## Finding the share of Ge replaced by Si at which Ge5SnN8 (Pm) reached the mean nearest-neighbour distance we wanted

The question was at which share of Ge replaced by Si the mean nearest-neighbour distance of Ge5SnN8 (Pm) would reach 1.760 Å, within 0.003 Å, and we answered it with PBEsol calculations in VASP 6.6.1. Only the settings 0, 40, 60, 80 and 100 % are admissible for the calculations.

We opened with a run at 100 %. It returned 1.753 Å. That first run, at the outermost setting, gave a value that was too low. Nothing lay past it, so we went the other way to 60 %, and the result was 1.776 Å. We drew a straight line through the last two points, which hit the target near 88 %. We ran at 80 %, the closest setting we had, and got 1.761 Å. So we had hit the target within the tolerance and stopped.